### Selecting from crystals that contain tin by formation energy

From a set of 9 crystals that contain tin, a crystal with a formation energy of -3.02 eV/atom, within 0.10 eV/atom, is to be found. For this, MACE-MPA-0 calculations in MACE are carried out on one candidate after another. For each candidate, the mean nearest-neighbour distance has already been calculated. The values are as follows.

```
candidate   structure  mean nearest-neighbour distance (Å)
ZnCuSn4O10       Amm2                                 2.03
AuSn2AsO6        Pmm2                                 2.05
HgSnSe2          R-3m                                 2.96
Sc2TiSnO7          Cm                                 1.93
Mn2CdFe4Sn       R-3m                                 2.58
SrSnO3         P4/mbm                                 2.19
Si8SnC            R3m                                 2.26
SnPb2S3        I4/mmm                                 2.94
MnNi2Sn       Heusler                                 2.63
```

The choice of the next candidate is guided by earlier results for crystals that contain tin, in which a larger mean nearest-neighbour distance is mostly accompanied by a higher formation energy. The first calculation concerns SnPb2S3. Its formation energy comes out at -0.49 eV/atom. As the value is too high, a candidate with a smaller mean nearest-neighbour distance is selected, namely AuSn2AsO6, with 2.05 Å. Its result is -1.10 eV/atom. Since the value exceeds the target, the next candidate should have a smaller mean nearest-neighbour distance. The calculation for Sc2TiSnO7, whose mean nearest-neighbour distance is 1.93 Å, gives -3.00 eV/atom. This result, -3.00 eV/atom for Sc2TiSnO7, satisfies the target, and the search concludes.